For W2SeS3 (Pmm2), the band gap should reach 1.61 eV, within 0.01 eV. The strain along [001] under uniaxial stress needed is found with GFN1-xTB in tblite 0.8.0. Calculations are available only at -1, 0, +1 and +2 %.

The first run, at 0 %, gives 1.58 eV. The value is too low. With one run the direction is unknown, so a second is made at -1 %, giving 1.63 eV. No setting meets the target of 1.61 eV. It lies between the results for -1 % and 0 %, and the closer of these is -1 % with 1.63 eV. Linear interpolation places the target near -0.6 %.